**Selecting from films with (010) faces by ionisation energy**

The aim is to find which of 13 films with (010) faces has an ionisation energy of 4.9 eV, within 0.1 eV. The ionisation energy is calculated for one candidate at a time with LDA in Quantum ESPRESSO 7.5. Before the present calculations, each structure was relaxed with r2SCAN. Earlier calculations provide the band gap of all candidates. They are collected in the table below.

| candidate | crystal structure | film | band gap (eV) |
|---|---|---|---|
| CsCN(010) | Amm2 | 8.6 Å | 4.3 |
| AlBN2(010) | Cm | 6.7 Å | 2.1 |
| BaCl2(010) | Pnma | 9.4 Å | 4.8 |
| Al2GaAs3(010) | Imm2 | 18.3 Å | 0.9 |
| Al3As2P(010) | Imm2 | 6.0 Å | 0.5 |
| AlIn2SbP2(010) | Imm2 | 10.7 Å | 0.4 |
| MgZn2O3(010) | Imm2 | 19.4 Å | 1.5 |
| NaMoO3F(010) | P2_1/m | 7.4 Å | 3.2 |
| GeSe2O6(010) | P2_1/c | 7.0 Å | 3.4 |
| Ge2TeSe(010) | Cm | 12.1 Å | 0.7 |
| LiHC2O2(010) | P-1 | 14.1 Å | 2.9 |
| TlBS3(010) | P2_1/c | 17.6 Å | 1.6 |
| ScOF(010) | P2_1/c | 5.1 Å | 2.7 |

Among films with (010) faces, a larger band gap has mostly gone with a higher ionisation energy in earlier results. The choice of candidates follows this trend. The first calculation, for Al3As2P(010), yields an ionisation energy of 5.7 eV. Above target. Next is AlIn2SbP2(010), chosen for its smaller band gap (0.4 eV), with the result 4.8 eV. The result matches the target of 4.9 eV within the tolerance, so this crystal is the one sought.